## Tuning the mean nearest-neighbour distance of TiWO4 (Cmmm) by strain along [010] under uniaxial stress

For TiWO4 (Cmmm), we look for the strain along [010] under uniaxial stress that gives a mean nearest-neighbour distance of 1.9771 Å within 0.0005 Å. The mean nearest-neighbour distance is calculated with PBEsol, using Quantum ESPRESSO. For this question, the set of allowed settings is fixed: 0, +1, +2 and +3 %.

Run 1 is at 0 % and gives 1.9706 Å. At this point the result is too low. It is known that stretching a crystal usually moves its atoms apart. Applying this, the next setting is +2 %, and the run gives 1.9809 Å. A straight line through the last two runs reaches the target at about +1.3 %. The nearest available setting is +1 %, and it gives 1.9769 Å. This is within the tolerance, so the search ends.

The following table summarizes every run above, listed in the sequence in which it was done.

```
strain (%)  mean nearest-neighbour distance (Å)
0                                        1.9706
2                                        1.9809
1                                        1.9769
```